The task is to find the share of Ta replaced by Nb at which Ta2O5 (Cm) has a band gap of 4.996 eV, to within 0.020 eV, using calculations with HSE06@PBE in GPAW 26.7.0. Before these calculations, all structures were relaxed with a different method, r2SCAN. You are limited to the settings 0, 33.3, 66.7, 83.3 and 100 %, and no runs can be made at values in between.

Our first run is at 83.3 %, and it comes out at 4.607 eV.

That is below the target, but one point is not enough to know in which direction to move. A second run at 33.3 % gives 4.755 eV.

The result improved but did not reach the target, so we continue to 0 %, where the calculation gives 4.988 eV.

Since the value now falls within the tolerance, no further runs are needed, and the search finishes after three runs.